### The density of crystals that contain molybdenum and the search for a target value

Among 9 crystals that contain molybdenum, we search for one with a density of 6.709 g/cm³ within 0.200 g/cm³, calculating each candidate separately with PBEsol in VASP.

For every candidate, the mean atomic mass is known beforehand, as shown below.

| candidate | structure | mean atomic mass (u) |
|---|---|---|
| W2MoSi6 | I4/mmm | 70 |
| TiMoCN | Cm | 42 |
| NbV2MoS6 | R3 | 48 |
| HfNbMo2N4 | P3m1 | 65 |
| Ba2CeMoO6 | P4/mmm | 61 |
| AgMo | Cmme | 102 |
| Ti3Al2Mo3C4 | P3m1 | 44 |
| MoSiGe | Cmcm | 66 |
| CrMoO6 | P4cc | 30 |

The next candidate was chosen using a trend from earlier results for crystals that contain molybdenum: a higher mean atomic mass mostly goes with a higher density.

1. Starting with AgMo, the calculated density is 10.574 g/cm³.
2. The result is above the target, so we choose a crystal with a lower mean atomic mass, namely MoSiGe (66 u). It gives 7.722 g/cm³.
3. A straight line through the last two results puts the target at a mean atomic mass of about 53 u. Of the remaining candidates, NbV2MoS6 comes nearest (48 u), and it gives 5.013 g/cm³.
4. A straight line through the last two results suggests a mean atomic mass near 59 u. Of those remaining, Ba2CeMoO6 (61 u) is closest, and it gives 6.600 g/cm³.

The search stopped here, since this crystal gives the required value within the tolerance.